The question here is which of 8 crystals that contain lead has a degree of spin polarisation near the Fermi level of 97.6 %, within 3.0 %. We calculate the degree of spin polarisation near the Fermi level for one candidate at a time with TPSS in VASP. The crystal structures had been relaxed with PBEsol before these calculations.

For each candidate the mean atomic mass is already available:

```
candidate  structure  mean atomic mass (u)
MnHg2Pb2        Fmmm                174.10
CoPb2N2       I4/mmm                100.27
HfRuPb2O6       C2/m                 79.00
FePb2N2       I4/mmm                 99.65
VPb2BiO6      P4/mmm                 77.03
TiTaPb2O6     P4/mmm                 73.92
ZrRuPb2O6       I4mm                 70.27
Fe3RuPb4          R3                137.18
```

To choose among the candidates, we lean on earlier results for crystals that contain lead. In those, a higher mean atomic mass mostly came with a lower degree of spin polarisation near the Fermi level.

Our first calculation is for CoPb2N2. The result is 24.0 %.

That is too low. The next candidate, ZrRuPb2O6, has a lower mean atomic mass (70.27 u) and gives 98.2 %.

This crystal meets the target of 97.6 % within the tolerance, and the search ends.